### Tuning the lattice parameter c of Sc3InN4 (R-3m) through the share of In replaced by Al

The aim is to find the share of In replaced by Al at which the lattice parameter c of Sc3InN4 (R-3m) reaches 30.46 Å, within 0.04 Å. Calculations with PBEsol in VASP 6.6.1 are used to answer this. Only the settings 0, 33.3, 66.7 and 100 % were available for the runs.

Starting from 0 %, the first result is 31.10 Å.

The opening run sat at one end of the available settings, and the value it produced was too high. The remaining candidates all lie on one side, so 66.7 % comes next. Its result is 30.46 Å. That value is close enough to the target of 30.46 Å, and no further runs are needed.